### Finding the biaxial strain in the (11-20) plane that gives Cd2SeS (P3m1) a chosen band gap

The task is to find the biaxial strain in the (11-20) plane at which Cd2SeS (P3m1) has a band gap of 0.892 eV, within 0.010 eV. The calculations are carried out with PBE+D3(BJ) in SIESTA. The geometries come from an earlier relaxation with PBEsol. The runs are restricted to 0, +0.75, +1.5 and +2.25 %, and no other settings can be used.

The first calculation is made at 0 % and gives 0.971 eV.

At the extreme setting the value is too high. With no setting further out to try, the search has to continue on the opposite side, and +0.75 % is the next candidate. Its result is 0.894 eV. That is within the tolerance, so the search finishes after two runs.